# In search of the right biaxial strain in the (110) plane: the minimum direct gap of GeC (zinc blende)

Using WC in SIESTA, I looked for the biaxial strain in the (110) plane at which the minimum direct gap of GeC (zinc blende) equals 4.03 eV to within 0.01 eV. The settings available to me were limited to -2.25, -1.5, -0.75 and 0 %.

I began with 0 %, which gives 3.74 eV. Because I had started at an extreme setting and fallen short, there was only one direction left to go. I moved to -1.5 % and obtained 3.97 eV. That step went the right way but not far enough, so I went further, to -2.25 %. It gives 4.02 eV. Since this is within the tolerance, there was no need for another run.